# Screening crystals of three elements for a desired formation energy

Among 12 crystals of three elements, one with a formation energy of -1.1088 eV/atom within 0.0900 eV/atom is sought. Candidates are calculated one after the other with PBEsol using VASP 6.6.1. The following table lists the known mean atomic mass of each candidate.

```
candidate         structure  mean atomic mass (u)
MgSnN2                P-6m2                 42.76
Li2AuCl3              P-3m1                 52.87
La2Hf2O7              Fd-3m                 67.89
MnFeGe4                I422                 66.88
Ni2CuIr                Pmmm                 93.29
Al3In2As5                C2                 68.52
MgVO3      cubic perovskite                 24.65
InSbS2                P-6m2                 75.17
Ta3AlC2            P6_3/mmc                 98.98
HfTi3Si4             P2_1/m                 54.30
V2Co9W                  R3m                 68.01
K2AuCl3               P-3m1                 63.59
```

For crystals of three elements, previous results suggest that the mean atomic mass and the formation energy tend to rise together: those with a higher mean atomic mass mostly have a higher formation energy. This serves as a guide in the present search. The search begins with V2Co9W, for which the calculation gives -0.1890 eV/atom. Since the result exceeds the target, the next candidate is chosen with a lower mean atomic mass. This is Li2AuCl3, with a mean atomic mass of 52.87 u, and its calculation yields -1.1342 eV/atom. As this value is within the tolerance of the target, the search is concluded, and this crystal is the one sought.